For Bi2Te2Se (P2/m), the share of Te replaced by S is adjusted until the calculated formation energy lies within 0.0050 eV/atom of −0.3085 eV/atom. All runs use MACE-MPA-0+D3(BJ) in MACE 0.3.16. The set of permitted settings is restricted to 0, 25, 50, 75 and 100 %.

Starting at 100 %, the result is −0.4796 eV/atom. An extreme setting was used first and gave a value below the target. The search is thus confined to the settings on the opposite side, of which 50 % is taken next. It yields −0.3648 eV/atom.

From the last two runs a linear estimate gives about 25 %, so the next run is at 25 %, the nearest setting to it. It returns −0.3234 eV/atom. The change was in the correct direction but too small. Continuing to 0 % gives −0.2988 eV/atom. No available setting meets the tolerance. The target −0.3085 eV/atom lies between the results for 0 % and 25 %, which are neighbouring settings, but neither result is close enough. The closer of the two is 0 %, with −0.2988 eV/atom. Linear interpolation between the two results reaches the target at about 10 %.